Which of 11 copper interstitials in crystals that contain arsenic has a defect formation energy of 0.99 eV, within 0.02 eV? The defect formation energy is calculated with MACE-MPA-0 in MACE, one candidate at a time. Earlier calculations give the maximum shift of a host atom of each candidate:

| candidate | crystal structure | defect | max. shift of a host atom (Å) |
|---|---|---|---|
| Ga3InSb3As | Amm2 | Cu interstitial, cell of 33 atoms | 0.2 |
| Al3AsP2 | P3m1 | Cu interstitial, cell of 25 atoms | 0.1 |
| CaSbAsO6 | P312 | Cu interstitial, cell of 28 atoms | 0.2 |
| GaAs | wurtzite | Cu interstitial, cell of 37 atoms | 0.1 |
| Al2GaAs2P | P3m1 | Cu interstitial, cell of 25 atoms | 0.1 |
| Al5GaAs6 | Pmm2 | Cu interstitial, cell of 25 atoms | 0.1 |
| Ga6SbAs5 | Cm | Cu interstitial, cell of 25 atoms | 0.2 |
| Ba3AlAs3 | Cmce | Cu interstitial, cell of 29 atoms | 0.7 |
| Ga2AsP | Cm | Cu interstitial, −0.75% biaxial strain in the (11-20) plane, cell of 37 atoms | 0.1 |
| CaMgZn4As4 | P2/m | Cu interstitial, cell of 31 atoms | 0.6 |
| AlIn2As3 | Imm2 | Cu interstitial, cell of 31 atoms | 0.1 |

The choice draws on earlier results for copper interstitials in crystals that contain arsenic: there, a larger maximum shift of a host atom usually comes with a lower defect formation energy.

1. The first candidate is the Cu interstitial in AlIn2As3, with a defect formation energy of 1.24 eV.
2. Above the target. Next is the Cu interstitial in Ga3InSb3As, whose maximum shift of a host atom is larger at 0.2 Å, giving 0.98 eV.

This crystal fits the target, and no further candidates are needed.